Which of the crystals that contain cadmium has the required band gap?

We are given 11 crystals that contain cadmium and wish to find one whose band gap lies within 0.1 eV of 2.4 eV. The band gap is computed for a single candidate at a time, with MS2 in GPAW 26.7.0. Before these calculations were made, each structure was relaxed using PBEsol.

The known mean atomic masses of the candidates are these.

| candidate | structure | mean atomic mass (u) |
|---|---|---|
| CdGeN2 | P3m1 | 53.26 |
| CdSe2 | Pa-3 | 90.12 |
| CdTe | zinc blende | 120.00 |
| CdCO3 | R-3c | 34.48 |
| CdTe | NiAs type | 120.00 |
| ZnCdWMoO8 | P2 | 48.80 |
| CdPbSeS | R3m | 107.66 |
| Cs2CdPbF6 | Fm-3m | 69.94 |
| CdS | zinc blende | 72.23 |
| Na2Cd3Se4 | P-43m | 77.68 |
| CdAs2O6 | P-31m | 39.81 |

For crystals that contain cadmium, earlier results indicate that the band gap is mostly smaller where the mean atomic mass is higher. We let this steer the search.

Take CdSe2 first. Its calculated band gap is 1.1 eV.

The result is below the target. The next candidate should have a lower mean atomic mass, and CdGeN2, at 53.26 u, gives 0.0 eV.

With CdGeN2 the value has moved the wrong way, which shows that the mean atomic mass is not the only factor. We carry on with the search. To bring the value up, we move to CdCO3, whose mean atomic mass of 34.48 u is lower. Its result is 3.2 eV.

A linear estimate from the last two results points to a mean atomic mass of roughly 39.17 u. Among those not yet tried, CdAs2O6 lies nearest with 39.81 u, and we obtain 2.5 eV.

With this result we have found the crystal sought, and the search ends.